At which thickness of a film with (111) faces does the minimum direct gap of CaF2 (fluorite) come to 6.70 eV, within 0.01 eV? I answered this with LDA calculations in FLEUR. The structures used here had already been relaxed with PBE. Runs can be done at 6.4, 9.6, 12.7 and 15.9 Å and at no other setting.

I started at 15.9 Å, which gave 6.78 eV. My first run used a setting at one end of the available range, and its value was already too high. That left only the settings on one side, so I ran 9.6 Å next, which gave 6.74 eV.

That moved toward the target without reaching it. I continued to 6.4 Å and got 6.70 eV. Since this lies within the tolerance, no further runs were needed. The search took three runs in total.